### Choice of the strain along [010] under uniaxial stress for a prescribed volume per atom of Hf4Ti3N7 (C2/m)

We determine the strain along [010] under uniaxial stress at which the volume per atom of Hf4Ti3N7 (C2/m) reaches 10.81 Å³ within 0.01 Å³, using r2SCAN calculations in VASP. Calculations are available only at the following settings: -2, -1, 0, +1 and +2 %.

Starting at 0 %, the calculation returns 10.78 Å³. It is known that stretching a crystal usually gives it more volume. As the value so far is too low, the search moves to +2 %, which gives 10.88 Å³. A straight line through the last two runs reaches the target at about +0.6 %. The nearest available setting, +1 %, gives 10.83 Å³. The search ends without a match. Adjacent settings 0 % and +1 % bracket the target of 10.81 Å³, yet both results fall outside the tolerance. The nearest result is 10.83 Å³, from +1 %, and a straight line between the two reaches the target near +0.6 %.